Problem: determine the biaxial strain in the (010) plane that gives NaHO (P2_1/m) a band gap of 5.815 eV ± 0.010 eV. Method: G0W0@PBE, as run in VASP. Before these calculations, the structures had been relaxed with a different method, PBEsol. Only the settings 0, +0.75, +1.5 and +2.25 % can be computed.

We begin at 0 %, which yields 5.934 eV.

An extreme setting was used first, and the value it produced is above the target. Because no setting lies further out, the search proceeds inward to +1.5 %, which gives 5.788 eV.

The target is bracketed by the runs at 0 % and +1.5 %. At +0.75 %, in between, the result is 5.858 eV.

Neither +0.75 % nor +1.5 % gives a result within the tolerance, although these neighbouring settings bracket the target of 5.815 eV. Of the two, +1.5 % is closer, with 5.788 eV. Interpolating linearly between them gives about +1.21 % for the target.